### Searching among films with (10-10) faces for a target ionisation energy

The question in this part is which of 8 films with (10-10) faces has an ionisation energy of 4.32 eV, within 0.06 eV, where the ionisation energy is calculated for one candidate at a time with PBE in SIESTA. The crystal structures used here had already been relaxed with PBEsol before these calculations were carried out. The band gap of each candidate is already known from earlier calculations and is listed in the table below.

```
candidate         crystal structure                   film  band gap (eV)
Al2BN3(10-10)                     –  8 Å, B at the surface            3.4
HgTe(10-10)                wurtzite                  8.0 Å            1.0
SiC(10-10)                 wurtzite       13.3 Å, H-capped            2.6
ScInN2(10-10)                  R-3m                  3.8 Å            0.5
GaAs(10-10)                wurtzite                 10.4 Å            1.1
Sc2GaInO6(10-10)              P-3m1                  5.8 Å            1.4
Al6SbAs5(10-10)                P31m                  6.1 Å            0.8
SiGe(10-10)                wurtzite       16.9 Å, H-capped            0.7
```

The choice of candidates was guided by earlier results for films with (10-10) faces, which show that those with a larger band gap mostly have a higher ionisation energy as well.

The search begins with Sc2GaInO6(10-10), for which the calculation gives 5.77 eV. The result is too high, which points to a smaller band gap. The next candidate is therefore ScInN2(10-10), with a band gap of 0.5 eV, and it gives 4.16 eV. A straight line through the last two results puts the target at a band gap of about 0.6 eV. Of the remaining candidates, SiGe(10-10) comes closest with 0.7 eV, and it gives 4.29 eV. This is close enough to the target of 4.32 eV, so this crystal is the one that was sought, found after three runs.